# Finding the thickness of a film with (110) faces that gives Al2RhIr (P4/mmm) a chosen surface energy

At what thickness of a film with (110) faces does the surface energy of Al2RhIr (P4/mmm) come to 1.83 J/m², within 0.01 J/m²? I answered this with PET-OMat-S calculations in UPET 0.3.1. For this part of the report, the only settings that could be modelled were 4.2, 6.3, 8.4 and 10.5 Å.

Starting at 4.2 Å gives a value of 1.94 J/m².

The first run used the setting at one end of the available range, and the value it gave was too high. This meant that only the settings on one side of it were left to try, so the next run used 8.4 Å, which gave 1.79 J/m².

With the target between the results for 4.2 Å and 8.4 Å, a run at 6.3 Å was the obvious next step. It gives 1.83 J/m².

This is close enough to 1.83 J/m² to meet the tolerance, and so the search ended.